Selecting crystals that contain magnesium by band gap

This entry seeks, among 9 crystals that contain magnesium, one with a band gap of 1.412 eV, within 0.060 eV. The band gap is calculated for one candidate at a time with MVS in VASP. The crystal structures had been relaxed with HSE06 before these calculations.

For every candidate the mean atomic mass is already available:

| candidate | structure | mean atomic mass (u) |
|---|---|---|
| MgNbVO6 | Cm | 29.3 |
| MgVPO6 | Cm | 22.5 |
| MgSiAs2 | I-42d | 50.6 |
| MgSiSb2 | I-42d | 74.0 |
| MgVSbO6 | Cm | 32.6 |
| MgTaVO6 | Cm | 39.1 |
| MgSiP2 | I-42d | 28.6 |
| MgSiSbAs | P-4 | 62.3 |
| MgSiSbAs | I2_12_12_1 | 62.3 |

In earlier results for crystals that contain magnesium, crystals whose mean atomic mass is higher mostly had a smaller band gap. The search follows this rule within the family.

For MgSiSbAs (P-4), the first candidate, the calculation gives 1.512 eV. Too high a value calls for a higher mean atomic mass. The candidate MgSiSb2, with 74.0 u, is calculated next and gives 1.465 eV. The search ends here, since this crystal meets the target of 1.412 eV.